# Selecting by formation energy among crystals that contain zirconium

My question here is which of 10 crystals that contain zirconium reaches a formation energy of -0.83 eV/atom, with a tolerance of 0.10 eV/atom. I answered it by calculating candidates one after another with PBEsol in VASP. From earlier calculations, the mean nearest-neighbour distance of each candidate is already known. I list these values in the following table.

```
candidate,mean nearest-neighbour distance (Å)
ZrCoSi4 (Amm2),2.4553
ZrCrSiC (R3m),2.1919
Zr2HfTiO8 (P-1),2.0103
ZrSi3O8 (C2),1.6494
ZrHf3Si4 (Pmm2),2.7211
Zr3Ti2Ge3 (P6_3/mcm),2.7076
BaZrPb6 (P4/mmm),3.3352
YZrHf2 (Pmm2),3.1413
ZrHfTi2N4 (P4/mmm),2.1795
CaZrCo4Si4 (C2/m),2.3533
```

For crystals that contain zirconium, previous results indicate that the formation energy is mostly higher when the mean nearest-neighbour distance is larger. This tells me which candidate to take next.

The search starts with Zr2HfTiO8. Its formation energy is -3.42 eV/atom.

As the value is too low, I went on to YZrHf2, whose mean nearest-neighbour distance of 3.1413 Å is larger. The calculation gives 0.08 eV/atom.

A straight line through the last two results puts the target at a mean nearest-neighbour distance of about 2.8472 Å. Of the remaining candidates, ZrHf3Si4 comes nearest, at 2.7211 Å, and it gives -0.56 eV/atom.

From the last two results, a linear estimate gives a mean nearest-neighbour distance of about 2.5438 Å for the target. The candidate left with the closest mean nearest-neighbour distance is ZrCoSi4 (2.4553 Å), and it gives -0.42 eV/atom.

Against the tendency I had assumed, ZrCoSi4 moves the value away from the target. This shows that the mean nearest-neighbour distance does not determine everything. The search continues. Since the value exceeds the target, the next candidate should have a smaller mean nearest-neighbour distance. I chose CaZrCo4Si4 (2.3533 Å) and obtained -0.77 eV/atom.

With this, I have found the crystal sought. The search took five runs.